A screen of crystals of space group Pmma for a chosen minimum direct gap

The target is a minimum direct gap of 3.98 eV, within 0.20 eV, and the candidates are 8 crystals of space group Pmma. Calculations with r2SCAN in VASP are run for one candidate after another. The calculations start from structures that were relaxed earlier with PBE.

The mean atomic mass of each candidate is already known and is listed below.

```
candidate  mean atomic mass (u)
ZnCdSnO4                  51.50
LuYAl2O6                  41.38
LuScAl2O6                 36.99
CaPbO2                    69.82
ZrSiO4                    30.55
KLaZr2O6                  45.64
LaLuAl2O6                 46.38
Sr6SiGeO2                 65.84
```

In earlier results for crystals of space group Pmma, the minimum direct gap mostly falls as the mean atomic mass rises, so that a higher mean atomic mass goes with a smaller minimum direct gap. The candidates are chosen accordingly.

For the first candidate, LuYAl2O6, the calculation gives 5.09 eV. Because the value is too high, the search turns to ZnCdSnO4, which has a higher mean atomic mass (51.50 u). The calculation gives 0.97 eV. The last two results, joined by a straight line, meet the target at a mean atomic mass of about 44.11 u. Of the remaining crystals, KLaZr2O6 (45.64 u) is closest. It gives 3.94 eV. This crystal is the one that was looked for, so the search ends here.